The search looked for an effective hole mass of 0.566 mₑ, within 0.040 mₑ, among 14 crystals that contain calcium. Each candidate was calculated in turn in VASP at the PBEsol level.

Earlier calculations had given the band gap for each candidate, listed in the table below.

```
candidate   structure  band gap (eV)
CaZn3O4         I-42m           1.45
CaMg2P2         P-3m1           1.26
SrCaTi2O6        Amm2           2.04
CaMgPb2P4      P222_1           0.55
BaCaTi2O6          Pm           2.09
CaZnHgTe3        P3m1           0.40
CaZn2Cd3S6       P3m1           1.38
CaGaAsO        P6_3mc           1.61
CaZnCdSe3        P3m1           0.91
Ca2Zn3O5          R3m           1.25
CaMgO2           R-3m           4.32
CaZr2PbO6        Amm2           3.20
CaZnC2O6          R-3           4.00
CaAlSbO        P6_3mc           1.29
```

Among crystals that contain calcium, a larger band gap had mostly gone with a larger effective hole mass in earlier results. The choice was guided by this.

First, CaZnCdSe3 was taken, giving an effective hole mass of 0.493 mₑ.

To raise the value, CaMg2P2 was calculated next, its band gap being 1.26 eV and thus larger. The result was 0.328 mₑ.

For CaMg2P2, the result departed from the target in spite of its band gap, so the rule of thumb did not fully hold. A candidate with a larger band gap was needed because the result was too low. SrCaTi2O6, with 2.04 eV, gave 1.216 mₑ.

A straight line through the last two results put the target at a band gap of about 1.47 eV. Of the remaining candidates, CaZn3O4 came nearest, at 1.45 eV, and it gave 1.062 mₑ.

The value lay above the target, so CaAlSbO, with a smaller band gap (1.29 eV), followed. It gave 0.290 mₑ.

Since the value fell short of the target, the next candidate was CaZn2Cd3S6, with a larger band gap of 1.38 eV. Its result was 0.563 mₑ.

As this crystal met the target of 0.566 mₑ, it was taken as the result of the search.